ScRu (CsCl type): solving for the share of Sc replaced by Ti that yields a given volume per atom

At what share of Sc replaced by Ti does ScRu (CsCl type) reach a volume per atom of 14.1 Å³, to within 0.1 Å³? To find out, we run PBEsol calculations in VASP at several settings. Only the following settings are available for runs: 0, 33.3, 66.7 and 100 %.

To begin, we calculate at 33.3 %. The result is 15.2 Å³. That is too high, and one run does not tell us which way to go, so we try 0 % next. It gives 15.9 Å³. A straight line through the last two runs reaches the target at about 86 %. The nearest available setting is 100 %, which gives 14.1 Å³. Since the value is within the tolerance, the workflow stops at this point.

The runs described above are collected below in the order they were made.

```
share replaced (%),volume per atom (Å³)
33.3,15.2
0,15.9
100,14.1
```